**Screening crystals that contain selenium by band gap**

Among 13 crystals that contain selenium, which one has a band gap of 1.410 eV, to within 0.050 eV? Each candidate is calculated in turn with r2SCAN+D4, using VASP. Structural relaxation was done beforehand, with PBE+D3(BJ). Each candidate is listed below together with its mean atomic mass, which is known in advance.

| candidate | structure | mean atomic mass (u) |
|---|---|---|
| Bi2Te2Se | P2/m | 150.43 |
| BiSe | P-3m1 | 143.98 |
| Al2Se3 | P-3m1 | 58.18 |
| Bi2Sb6Te6SeS5 | Pm | 107.67 |
| Al4Se3S | P3m1 | 47.11 |
| TeSe | C2 | 103.29 |
| Bi2TeSe2 | R-3m | 140.70 |
| GaIn3TeSe2S | P31m | 91.47 |
| Ga3InSe2S2 | P3m1 | 68.26 |
| In4TeSe2S | P3m1 | 97.11 |
| InSb3Te3Se3 | Cm | 109.98 |
| Bi3Te2Se | P3m1 | 160.19 |
| Al2Ga2Se3S | P3m1 | 57.80 |

In earlier results for crystals that contain selenium, crystals with a higher mean atomic mass have usually had a smaller band gap. The search makes use of this trend.

First, In4TeSe2S is calculated, giving a band gap of 0.622 eV.

The value lies below the target, and the next choice is therefore Al4Se3S, with a lower mean atomic mass of 47.11 u. Its result is 1.542 eV.

From a straight line through the two most recent results, we need a mean atomic mass of about 54.28 u. Al2Ga2Se3S, with 57.80 u, is the closest of the remaining candidates and gives 1.419 eV.

This crystal meets the requirement, so no further candidates need to be checked.